**Which of the crystals of space group Pm has the wanted band gap?**

The task is to find, among 8 crystals of space group Pm, a crystal whose band gap is 0.9 eV, to within 0.1 eV. Each candidate is calculated in turn with r2SCAN+rVV10 in VASP. These calculations start from structures that had been relaxed with rVV10, not with the method used for the values themselves.

Each candidate's mean atomic mass is known in advance. The values are as follows.

| candidate | mean atomic mass (u) |
|---|---|
| PtMo3Te4Se4 | 109.1 |
| Ge3SnTeSe3 | 87.6 |
| WMo3O12 | 41.5 |
| Ge4TeSeSO | 68.1 |
| Ge4TeSe2S | 76.0 |
| Mo4Te5Se3 | 104.9 |
| WMo3S12 | 53.5 |
| WMo3Se12 | 88.7 |

In earlier results for crystals of space group Pm, the mean atomic mass and the band gap have mostly moved in opposite directions, so that a higher mean atomic mass usually means a smaller band gap. We follow this pattern when choosing the next candidate. For the first candidate, Ge4TeSeSO, the band gap is 0.5 eV. As the value falls short of the target, a crystal with a lower mean atomic mass is chosen next. This is WMo3S12, at 53.5 u, and the result is 0.8 eV. This crystal therefore meets the target, and the search stops after two runs.